### Screening crystals of space group C2/c that contain hydrogen for a target band gap

The target was a band gap of 1.170 eV, within 0.100 eV, and the candidates were 9 crystals of space group C2/c that contain hydrogen. I calculated them one at a time with PBE in VASP.

The table below lists the formation energy of each candidate, taken from earlier calculations.

```
candidate,formation energy (eV/atom)
FeHO2,-1.12
MgH2SeO5,-1.32
NiH2SO5,-1.14
ZnH2SeO5,-0.97
LiAgPtH2,-0.19
TaNbH2O6,-2.21
NiH2SeO5,-0.80
AlTlH4,0.11
CoH2SeO5,-0.80
```

I relied on a trend seen in earlier results for crystals of space group C2/c that contain hydrogen: a higher formation energy mostly came with a smaller band gap. The first candidate was LiAgPtH2, and its band gap came out as 0.000 eV. That was too low, so I took a crystal with a lower formation energy next: NiH2SeO5, with a formation energy of −0.80 eV/atom. It gave 1.234 eV. With this crystal inside the tolerance, the search was complete after two runs.